The question is which of 9 crystals that contain zirconium reaches a density of states near the Fermi level of 0.39 states/eV per atom to within 0.02 states/eV per atom. Candidates are calculated one after another with PBEsol in the unnamed code. The table below lists the mean nearest-neighbour distance of each candidate, taken from earlier calculations.

| candidate | structure | mean nearest-neighbour distance (Å) |
|---|---|---|
| Zr2Ta2VN5 | P-6m2 | 2.19 |
| ZrRu3 | Cu3Au type | 2.77 |
| ZrHfTiN3 | Imm2 | 2.19 |
| ZrCu2 | Cmcm | 2.58 |
| ZrHfTi2Si4 | Pm | 2.52 |
| ZrTi3Si4 | Pmmm | 2.67 |
| Zr5C2N3 | P-6m2 | 2.31 |
| Zr2TaGe2 | P4/mbm | 2.64 |
| Zr3WSi2 | Fmm2 | 2.67 |

The choice is guided by earlier results for crystals that contain zirconium: in most of them, a larger mean nearest-neighbour distance is accompanied by a higher density of states near the Fermi level.

Candidate 1: ZrCu2. Result: 0.98 states/eV per atom.

Since the value lies above the target, Zr2Ta2VN5 is chosen for its smaller mean nearest-neighbour distance of 2.19 Å. Its result is 0.40 states/eV per atom.

This crystal is therefore the one sought, and no further candidates are examined.